The product of resistivity and mean free path was to come to 4.64 ×10⁻¹⁶ Ω m², within 0.20 ×10⁻¹⁶ Ω m², for one of 12 elemental crystals. The candidates were calculated singly with r2SCAN in VASP.

Earlier calculations had already given the volume per atom of every candidate. These values are listed below.

| candidate | volume per atom (Å³) |
|---|---|
| In (Cmcm) | 26.6 |
| Ag (fcc) | 17.3 |
| La (P6_3/mmc) | 37.4 |
| Au (fcc) | 17.6 |
| Ru (hcp) | 13.5 |
| Mo (bcc) | 15.7 |
| Nb (fcc) | 18.9 |
| Os (hcp) | 14.0 |
| Li (R-3m) | 20.7 |
| Pt (fcc) | 15.3 |
| Ir (fcc) | 14.3 |
| Tl (bcc) | 30.0 |

The candidates were ordered using earlier results for elemental crystals: in those, a larger volume per atom mostly meant a larger product of resistivity and mean free path.

The calculation for La, taken first, gave 11.78 ×10⁻¹⁶ Ω m².

This was too high, so a crystal with a smaller volume per atom came next: Ag, whose volume per atom was 17.3 Å³. It gave 8.51 ×10⁻¹⁶ Ω m².

Too high, so the search moved to a smaller volume per atom, choosing Ru at 13.5 Å³. It gave 4.63 ×10⁻¹⁶ Ω m².

The crystal sought had been found, after three runs.